The question was which of these 10 crystals of space group Cm that contain nitrogen reaches a minimum direct gap of 2.044 eV, give or take 0.050 eV. I worked through them one by one with PBE in FLEUR MaX-R8.1. Before these calculations I had relaxed the crystal structures with PBEsol.

The table below gives the mean atomic mass of each candidate, known before the search.

```
candidate,mean atomic mass (u)
AlGa5N6,38.3
YSc2In3N6,50.6
Y3Sc2InN6,46.3
Y3Sc2GaN6,42.5
Ga3InN4,47.5
Ga2InN3,49.4
Sc2GaIn3N6,49.0
Y2ScInN4,49.2
ScAlInN3,38.1
Sc3Al3In2N8,34.8
```

I chose with one rule in mind: for crystals of space group Cm that contain nitrogen, earlier results show the mean atomic mass and the minimum direct gap mostly move in opposite directions, so a higher mean atomic mass points to a smaller minimum direct gap. I started with Y3Sc2GaN6, whose minimum direct gap came out at 0.894 eV. As the last result was too low, the search moved to a lower mean atomic mass and took ScAlInN3 (38.1 u), giving 1.813 eV. That was too low. I tried Sc3Al3In2N8 next, with a mean atomic mass of 34.8 u, which is lower, and found 2.021 eV. So this one fits, and I did not need to look further.